Worked example: searching films that contain germanium for a given work function

Problem: which of 10 films that contain germanium has a work function of 4.64 eV, within 0.01 eV? The work function is calculated for one candidate at a time with PBE in GPAW 26.7.0.

Earlier calculations give the following values of mean nearest-neighbour distance for the candidates.

```
candidate       crystal structure    film  mean nearest-neighbour distance (Å)
GeSiC2(11-20)                 R3m   9.5 Å                                 1.72
SiGe4C3(11-20)               P3m1   8.4 Å                                 1.95
PdIrGe(100)                P4/nmm   5.8 Å                                 2.48
WMoSi2Ge2(010)               Cmmm   8.1 Å                                 2.56
Co2SiGe(100)                 P2_1  18.1 Å                                 2.34
W3Si4Ge2(100)                Fmm2   9.2 Å                                 2.55
Nb2GeSe(100)                 Imm2   6.9 Å                                 2.57
HfPtGe2(100)               Pmn2_1   5.8 Å                                 2.63
Pd2SiGe(100)                 Pmma   9.8 Å                                 2.49
CuAuGe2(10-10)              P-3m1  10.3 Å                                 2.53
```

Here we rely on earlier results for films that contain germanium, in which a larger mean nearest-neighbour distance mostly goes together with a smaller work function. To start, we take WMoSi2Ge2(010), which gives 4.39 eV. Too low, then. Next is SiGe4C3(11-20), whose mean nearest-neighbour distance of 1.95 Å is smaller, and it yields 4.50 eV. As the value falls short of the target, the next candidate should have a smaller mean nearest-neighbour distance. This is GeSiC2(11-20), at 1.72 Å, which gives 4.64 eV. Here we have found the crystal in question, and no further run is needed.